We look for the pressure that brings the density of Sr2ZrTiO6 (Amm2) to 5.37 g/cm³ (tolerance 0.01 g/cm³), using PBEsol in VASP 6.6.1. Runs are possible only at 0, 2, 4, 6 and 8 GPa.

A run at 4 GPa opens the search with 5.31 g/cm³. With the value too low, the search turns to 6 GPa, because pressure raises the density. The run gives 5.37 g/cm³. The value falls within the tolerance. No further run is needed.